The biaxial strain in the (001) plane that gives SrCaF4 (P4/mmm) a chosen mean nearest-neighbour distance

The task is to find the biaxial strain in the (001) plane that brings the mean nearest-neighbour distance of SrCaF4 (P4/mmm) to 2.402 Å, within 0.002 Å. Each run uses r2SCAN in the unnamed code. Only the settings -3, -2, -1 and 0 % are available for this search.

A first run at 0 % returns 2.424 Å. The current value is too high. It is known that stretching a crystal usually moves its atoms apart. This points the search to −1 %, and the run there gives 2.413 Å.

The last two runs, joined by a straight line, point to about −2.0 %. The search takes −2 %, the nearest available, and obtains 2.402 Å. With this result inside the tolerance, the search concludes after three runs.